This search looks for the pressure that gives PtSnS4 (P2/m) a density of 6.20 g/cm³, within 0.04 g/cm³. All runs use PBE+D3(BJ) in the unnamed plane-wave code. The available settings are 0, 1, 2 and 4 GPa. No others can be run.

The search starts at 0 GPa, which gives 6.10 g/cm³. Current value: too low. Since pressure raises the density, the search moves toward 2 GPa. The run at 2 GPa gives 6.42 g/cm³. The last two points on a straight line give about 0.6 GPa for the target. The run goes to 1 GPa, the nearest option, and gives 6.28 g/cm³. Result: no available setting fits. The target of 6.20 g/cm³ falls between 0 GPa and 1 GPa. Neither result is within the tolerance. Best result: 1 GPa, with 6.28 g/cm³. A straight line between the two would hit the target near 0.6 GPa.